At which pressure does the volume per atom of Al6CuPt2 (P-3m1) reach 16.60 Å³, within 0.05 Å³? This was determined with MACE-MPA-0 calculations in MACE. Runs are restricted to 0, 2, 4 and 6 GPa.

The search begins at 6 GPa, where the result is 16.20 Å³.

Given that pressure lowers the volume per atom, and that the value so far is too low, the next setting is 2 GPa. It gives 16.71 Å³.

Since the results at 2 GPa and 6 GPa bracket the target, 4 GPa is tried next. It gives 16.44 Å³.

The settings 2 GPa and 4 GPa are neighbours among those available, and the target of 16.60 Å³ lies between their results. Neither result is within the tolerance, however. The closer of the two is 2 GPa, with 16.71 Å³, and a straight line between the two results reaches 16.60 Å³ at about 2.8 GPa.